Task: find the biaxial strain in the (010) plane at which SnSiO4 (Cmmm) has a band gap of 2.32 eV (tolerance 0.04 eV). Calculations are run with PBE in FLEUR. The crystal structures had been relaxed beforehand with PBEsol. Runs are possible only at the following settings: -1.5, -0.75, 0, +0.75 and +1.5 %.

Run 1, at 0 %: 2.15 eV.

Result too low. A second setting, +1.5 %, is tested to fix the direction. It gives 1.78 eV.

By a straight line through the two latest results, the target lies at about -0.69 %. The run at -0.75 %, nearest to it, gives 2.33 eV.

The result lies within the tolerance of the target, so the search was ended after three runs.

The runs described above are tabulated below in order of execution.

| strain (%) | band gap (eV) |
|---|---|
| 0 | 2.15 |
| 1.5 | 1.78 |
| -0.75 | 2.33 |